The task is to find the strain along [001] under uniaxial stress at which the density of TiO2 (P4_2/mnm) reaches 4.41 g/cm³, within 0.01 g/cm³. This is answered by calculations with Buckingham in LAMMPS. The settings for which runs can be made are limited to -2, -1, 0, +1 and +2 %. Values between or beyond these cannot be calculated.

The search begins at 0 %, where the result is 4.37 g/cm³.

The current value is too low. It is known that stretching a crystal usually lowers its density, so the search continues with −2 %, which yields 4.41 g/cm³.

The result agrees with the target of 4.41 g/cm³ within the tolerance, so the search is complete after two runs.